Selecting one of the crystals of two elements by its energy of the first bright exciton

Which of 10 crystals of two elements has an energy of the first bright exciton of 5.8 eV, within 0.2 eV? To answer this, we calculate the energy of the first bright exciton of one candidate after another with HSE06+BSE in VASP. The structures on which these results rest had been relaxed with r2SCAN beforehand.

We begin from the values of refractive index at 589 nm with excitons found in earlier calculations, which are given for each candidate in the table.

```
candidate  structure  refractive index at 589 nm, with excitons
Al2O3         Cmc2_1                                       1.65
TiO2        I4_1/amd                                       2.58
BeO        rock salt                                       1.95
ZrO2            Pbcn                                       2.25
CaF2           P-62m                                       1.62
HfO2            Pbcn                                       2.09
BeO         wurtzite                                       1.78
BaF2           P-62m                                       1.66
Ta2O5           C2/c                                       2.41
CaCl2           Pnnm                                       1.85
```

Since earlier results for crystals of two elements show that a higher refractive index at 589 nm with excitons mostly accompanies a lower energy of the first bright exciton, we let the refractive index at 589 nm with excitons guide the choice.

For BeO (wurtzite), the first candidate, the energy of the first bright exciton is found to be 8.7 eV. The result exceeds the target. We therefore turn to ZrO2, whose refractive index at 589 nm with excitons is higher at 2.25, and obtain 5.5 eV. Since the value is too low, the next candidate should have a lower refractive index at 589 nm with excitons. We choose HfO2 (2.09), which gives 5.8 eV. This meets the requirement, and the search is complete after three runs.